The aim is to find, among 10 crystals of space group I4/mmm, one with a Debye temperature of 359 K within 10 K. Candidates are calculated one after the other with MACE-MPA-0 in MACE. The table below lists the mean nearest-neighbour distance of each candidate from earlier calculations.

| candidate | mean nearest-neighbour distance (Å) |
|---|---|
| K2SrSb2O7 | 2.18 |
| Y2InPb5 | 3.42 |
| Co3Ni2Si10 | 2.32 |
| Ba4ZrHfTi2O12 | 2.20 |
| Zr2Hf3N5 | 2.24 |
| Ta3Cu4 | 2.63 |
| Sr2WO4 | 2.16 |
| Zr2HfCN2 | 2.27 |
| Fe2Pd3Pt2 | 2.67 |
| La2AsO2 | 2.56 |

Earlier results for crystals of space group I4/mmm show that those with a larger mean nearest-neighbour distance mostly have a lower Debye temperature. This trend guides the choice of candidates.

The search begins with Fe2Pd3Pt2. Its Debye temperature is 280 K.

Being below the target, this calls for a smaller mean nearest-neighbour distance. La2AsO2, at 2.56 Å, gives 295 K.

This is too low, so a crystal with a smaller mean nearest-neighbour distance is next: Co3Ni2Si10, with a mean nearest-neighbour distance of 2.32 Å. It gives 529 K.

The search produced no match. Its rule and the results obtained narrow the required mean nearest-neighbour distance to between 2.32 Å and 2.56 Å, and no candidate still untested lies in that range. Of the crystals computed, La2AsO2 gave the closest value, 295 K.